The aim was to find the share of Pt replaced by Ir at which the density of states near the Fermi level of Pt5SiSb (P4/mmm) reached 0.422 states/eV per atom, within 0.007 states/eV per atom. Each run was a PBE calculation in CP2K. Before these calculations, all structures were relaxed with LDA. No runs were possible at settings other than 0, 5, 10 and 20 %.

The starting point was 5 %, where the value came out as 0.371 states/eV per atom. The value was below the target. With only one run the direction was unknown, so a second run followed at 10 %, giving 0.330 states/eV per atom.

Since the value had moved away from the target, the next setting was 0 %, in the other direction. It gave 0.423 states/eV per atom. This met the target within the tolerance. In all, three runs were made.

Every run mentioned above appears in the table below, in the order it was made.

```
share replaced (%)  DOS within 0.4 eV of the Fermi level (states/eV per atom)
5                                                                       0.371
10                                                                      0.330
0                                                                       0.423
```